Finding the isotropic strain at which PbS (rock salt) reaches a given band gap

The task is to find the isotropic strain for which the band gap of PbS (rock salt) equals 0.74 eV, allowing 0.01 eV. Runs are done with r2SCAN in the unnamed plane-wave code. We are restricted to 0, +0.5, +1, +1.5, +2, +2.5 and +3 %. Any other setting cannot be run.

At 0 % the result is 0.69 eV. A value below the target at the end of the range leaves only one direction open. The run with +1 % comes next and gives 0.80 eV. A straight line through the last two runs reaches the target at about +0.45 %. Nearest available setting is +0.5 %, which gives 0.75 eV. That meets the target of 0.74 eV within tolerance. No further runs needed.